The question here is which biaxial strain in the (001) plane gives CdSe (zinc blende) a minimum direct gap of 0.376 eV, within 0.007 eV. We calculate the minimum direct gap with PBEsol, using VASP. We can only run the calculations at 0, +0.8, +1.6 and +2.4 %.

The search starts at 0 %, where the result is 0.475 eV.

I start at one end of the range, and the result is too high. This leaves settings on one side only. With +0.8 %, the value becomes 0.426 eV.

From a linear estimate based on the last two runs, we expect the target near +1.62 %. We run at +1.6 %, the closest available setting, and obtain 0.380 eV.

The search stops here, with three runs in total, because this value matches 0.376 eV closely enough.